At what strain along [111] under uniaxial stress does SrTe (rock salt) reach a mean nearest-neighbour distance of 3.3088 Å, to within 0.0006 Å? Calculations with PBEsol in GPAW can settle this. You can't pick an arbitrary value here. Runs are possible only at -1, 0, +1 and +2 %.

I started at 0 %, which gives 3.3043 Å. The value so far is too low. Since stretching a crystal usually moves its atoms apart, the next setting to try is +1 %, and that gives 3.3084 Å. That meets the target within the tolerance, and the search ends here.